Which of 10 crystals that contain aluminium has an effective hole mass of 4.4 mₑ, within 0.1 mₑ? The effective hole mass is calculated for one candidate at a time with PBEsol in VASP.

Earlier calculations give the band gap of each candidate:

```
candidate	structure	band gap (eV)
Al5InSb6	Pm	0.974
ZnAlCdAgS4	I-4	1.503
LaScAlBiO6	P4_2/m	2.220
Sc2AlBiO6	Cm	1.794
YSc2Al2N5	I4mm	0.351
Al4Ga3InAs2P6	Pm	1.130
Al2GaIn3As4P2	Pm	0.388
AlCuSi2O6	C2/c	2.619
SrHfAl2O6	P4/mmm	2.110
Al2Ga2InAs5	Imm2	0.645
```

The choice follows a trend from earlier results for crystals that contain aluminium: where the band gap is larger, the effective hole mass is mostly larger as well.

The first candidate is Al5InSb6, with an effective hole mass of 0.2 mₑ. The value is too low. Moving to a larger band gap, we take AlCuSi2O6, whose band gap is 2.619 eV, and obtain 4.4 mₑ. This crystal is the match, and the search concludes.